Locating a target band gap within crystals that contain bromine

Among 8 crystals that contain bromine, a crystal with a band gap of 1.95 eV (tolerance 0.08 eV) is sought. Each candidate is calculated separately with LDA (VWN) in FLEUR. Structural relaxation was performed separately, with rev-vdW-DF2. Candidates and their known mean atomic mass:

\begin{tabular}{lr}
\hline
candidate & mean atomic mass (u) \\
\hline
PdBr2 (R-3m) & 88.7 \\
NiBr2 (CdI2 type) & 72.8 \\
InBr (Cmcm) & 97.4 \\
PdBrCl (R3m) & 73.9 \\
CdBr2 (R-3m) & 90.7 \\
HgBr2 (P4\_2/nmc) & 120.1 \\
MoAsBr (P-6m2) & 83.6 \\
FeBr2 (CdI2 type) & 71.9 \\
\hline
\end{tabular}

In earlier results for crystals that contain bromine, crystals with a higher mean atomic mass mostly also had a larger band gap, and this is used to direct the search.

Candidate 1: CdBr2. Calculated band gap: 2.40 eV. Above target. Selecting a lower mean atomic mass: MoAsBr, mean atomic mass 83.6 u, result 0.00 eV. A straight line through the last two results puts the target at a mean atomic mass of about 89.4 u. Of the remaining candidates, PdBr2 (88.7 u) comes nearest. It gives 0.00 eV. The search ends here without a candidate. According to the rule that guided it and the values computed so far, the wanted crystal would have a mean atomic mass from 88.7 u to 90.7 u, and none of the candidates not yet computed lies in that interval. Of the crystals computed, CdBr2 came closest, at 2.40 eV.